Finding a crystal with a chosen Young's modulus among crystals that contain gallium

Which of 13 crystals that contain gallium has a Young's modulus of 120.5 GPa, within 4.0 GPa? We calculate the Young's modulus with MACE-MPA-0 in MACE, one candidate at a time.

From earlier calculations, we already know the mean nearest-neighbour distance of each candidate. The table below lists these values.

```
candidate             mean nearest-neighbour distance (Å)
Ga4Fe (Im-3m)                                      2.3846
Gd2Al4Ga4Co (P4/mmm)                               2.7500
Al2Ga5As5P2 (R3m)                                  2.4396
LiGaSiO4 (C2/m)                                    1.7485
LuGaIn2O6 (P-6m2)                                  2.0852
Zr6AlGaCo (P-6)                                    2.7634
AlGa3Sb2As2 (R3m)                                  2.5518
SrAlGaTe4 (I222)                                   2.7883
La2GaInO6 (R3)                                     2.1347
Y2GaInO6 (R3)                                      2.1028
GaCuTeSe (P4/mmm)                                  2.7231
Ga5AsP2N2 (I-4m2)                                  2.1900
Al3Ga2SbAs4 (R3m)                                  2.4915
```

Earlier results show that, for crystals that contain gallium, the Young's modulus is mostly lower where the mean nearest-neighbour distance is larger. This is the rule we use to pick candidates.

We begin with Gd2Al4Ga4Co, which gives 141.4 GPa. We are too high, which points to a crystal with a larger mean nearest-neighbour distance. With 2.7883 Å, SrAlGaTe4 fits, and it gives 37.6 GPa. That is too low, so next we take a crystal with a smaller mean nearest-neighbour distance: Zr6AlGaCo, whose mean nearest-neighbour distance is 2.7634 Å. It gives 119.6 GPa. This is the crystal we were looking for.